Using Quantum ESPRESSO and PBE, we search for the biaxial strain in the (001) plane at which SrCuO2 (Cmcm) reaches a volume per atom of 14.534 Å³ within 0.020 Å³. Calculations are available only at the following settings: -1.5, -1, -0.5 and 0 %.

We begin at 0 % and obtain 14.749 Å³. So far the result is too high. We know that stretching a crystal usually gives it more volume. Following that, the next run uses -1 % and yields 14.539 Å³. With this result inside the tolerance, the search ends after two runs.